Setting the mean nearest-neighbour distance of Zn2CdHg3O6 (P3m1) by varying the pressure

The task is to find the pressure at which Zn2CdHg3O6 (P3m1) has a mean nearest-neighbour distance of 2.0229 Å, to within 0.0040 Å. Each run uses PBEsol in Quantum ESPRESSO. Runs can only be done at 0, 3, 6, 9 and 12 GPa. Nothing in between is available.

The first run, at 9 GPa, gives 2.0053 Å.

So far the result is too low. It is known that pressure usually brings the atoms closer together. This points to 6 GPa as the next setting, and it gives 2.0226 Å. This meets the tolerance, which ends the search after two runs.